### Searching crystals that contain sulfur for a chosen effective hole mass

Using PBEsol+D3 in GPAW 26.7.0, we calculate the effective hole mass of 8 crystals that contain sulfur one at a time until one reaches 0.27 mₑ, within 0.03 mₑ. Before these calculations, the crystal structures had been relaxed with r2SCAN.

Earlier calculations provide the band gap for all of the candidates, summarised in the table that follows.

| candidate | band gap (eV) |
|---|---|
| Zn2PHS5 (P-1) | 2.178 |
| Zn5Cd3S8 (P3m1) | 1.120 |
| Cd6TeSe4S (Cm) | 0.316 |
| Be2InCuS4 (I-42m) | 1.524 |
| Zn2CdHgS4 (P3m1) | 0.578 |
| Cd3Se2S (Cmc2_1) | 0.581 |
| AlAgSeS (I2_12_12_1) | 1.432 |
| Zn3BeS4 (P3m1) | 2.487 |

Among crystals that contain sulfur, a larger band gap has mostly gone together with a larger effective hole mass in earlier results, and the search makes use of this.

The first candidate is AlAgSeS, and its effective hole mass comes out as 0.98 mₑ. Being above the target, this result leads us to Cd6TeSe4S, which has a smaller band gap of 0.316 eV. The calculation returns 0.16 mₑ. A linear estimate from the last two results suggests a band gap near 0.466 eV. The closest remaining candidate is Zn2CdHgS4, with 0.578 eV, which yields 0.40 mₑ. Taken together, the results so far and the rule that guided the search place the wanted crystal at a band gap between 0.316 eV and 0.578 eV. None of the untried candidates falls in that range, so the search ends here without a match. The closest result came from Cd6TeSe4S, with 0.16 mₑ.